Calculations with PBE in GPAW 26.7.0 were used to find at which strain along [100] under uniaxial stress the minimum direct gap of AlB6Sb7 (Cm) came to 0.42 eV, within 0.01 eV. The runs were restricted to the following settings: -2.4, -1.2, 0 and +1.2 %.

The search began at 0 %, where the calculation gave 0.37 eV.

The result was too low, and by itself it could not show the direction to take. A run at +1.2 % followed and gave 0.43 eV. This lay within the tolerance, and no further settings were tried.